This page records a search for the biaxial strain in the (001) plane that brings the volume per atom of Sr2TiNbO6 (P4/mmm) to 12.6 Å³ (tolerance 0.1 Å³), using PBE as implemented in VASP. Only the following settings can be computed: -1.5, 0, +1.5 and +3 %.

The first run, at 0 %, gives 12.9 Å³.

The result up to this point is too high. Given that stretching a crystal usually gives it more volume, the setting −1.5 % is taken next, and it gives 12.6 Å³.

This result is close enough to the target, within the stated tolerance, and the search ends at this point.